## Sb (R-3m): search over share of Sb replaced by As for a target mean nearest-neighbour distance

Task: find the share of Sb replaced by As at which the mean nearest-neighbour distance of Sb (R-3m) reached 2.5558 Å, within 0.0200 Å. Calculations were run with PBE in VASP 6.6.1. The runs were limited to 0, 37.5, 62.5, 75 and 100 %. No other settings were possible.

First run at 62.5 %: 2.6522 Å.

Too high. With only one point the direction was not known, so a second run followed at 37.5 %, giving 2.7826 Å.

A straight line through the last two runs reached the target at about 81 %. The nearest available setting was 75 %, which gave 2.5991 Å.

Since the last step had not gone far enough, the next run went further, to 100 %, and gave 2.5544 Å.

The search ended here, since the result was inside the tolerance. Total: four runs.